### Biaxial strain in the (100) plane as a means of fixing the volume per atom of Si7Ge9 (Pm)

Aim: to find the biaxial strain in the (100) plane at which the volume per atom of Si7Ge9 (Pm) reaches 21.967 Å³, within 0.080 Å³. Method: PBEsol calculations in GPAW. The protocol allows calculations at -2.4, -1.2, 0, +1.2 and +2.4 % and at no intermediate or further settings.

First setting: 0 %. Result: 21.596 Å³. The current result is too low. It is known that stretching a crystal usually gives it more volume, so the search moves to +2.4 %, where the value is 22.369 Å³. A straight line through the last two runs reaches the target at about +1.2 %. The nearest available setting is +1.2 %, which gives 21.989 Å³. The value is within the tolerance, which ends the search after three runs.